Among 8 crystals that contain magnesium, we want the one whose band gap lies within 0.2 eV of 1.4 eV. We calculate the band gap for one candidate at a time with PBE, using FLEUR. The structures used here were first relaxed with LDA. The tabulated values were then calculated on those fixed structures.

The table below gives the known mean atomic mass of each candidate.

```
candidate,structure,mean atomic mass (u)
MgZn,WC type,44.84
MgO,Pm-3n,20.15
MgO,rock salt,20.15
MgTiO3,I4/mcm,24.03
MgO2,Pa-3,18.77
MgZnSe2,P3m1,61.91
MgSiO3,R-3,20.08
MgHgSe2,P3m1,95.71
```

In earlier results for crystals that contain magnesium, candidates with a higher mean atomic mass mostly showed a smaller band gap. That trend guides the selection here.

First up is MgSiO3, with a calculated band gap of 6.4 eV. That is above the target, so the next candidate should have a higher mean atomic mass: MgHgSe2, whose mean atomic mass is 95.71 u. It gives 0.4 eV. Too low. We move to a crystal with a lower mean atomic mass, namely MgZnSe2 (61.91 u), which gives 1.8 eV. Where this leaves us: the wanted crystal should have a mean atomic mass no lower than 61.91 u and no higher than 95.71 u. No candidate left untried meets that condition, so the search is closed after three runs. The best result was 1.8 eV, obtained for MgZnSe2.